# Selecting one of the crystals of the WC type by its maximum atomic spin moment

Which of 8 crystals of the WC type has a maximum atomic spin moment of 1.448 μB, within 0.020 μB? The maximum atomic spin moment is calculated for one candidate at a time with PBE in CP2K. All structures used here had previously been relaxed with PBEsol. Earlier calculations provide the density of states near the Fermi level for all candidates, shown in the table.

```
candidate	DOS within 0.2 eV of the Fermi level (states/eV per atom)
CoPd	0.98
HfV	1.35
CoAg	0.87
CoRh	1.13
ZnCo	1.03
VMn	1.55
CdCo	1.13
MgCo	1.20
```

The choice is guided by a trend seen in earlier results for crystals of the WC type: those with a higher density of states near the Fermi level mostly show a smaller maximum atomic spin moment.

Starting with HfV, the maximum atomic spin moment comes out at 1.307 μB. That is too low, so a crystal with a lower density of states near the Fermi level comes next: MgCo, whose density of states near the Fermi level is 1.20 states/eV per atom. It gives 1.458 μB. With this result the target is met, and the search among the crystals is complete.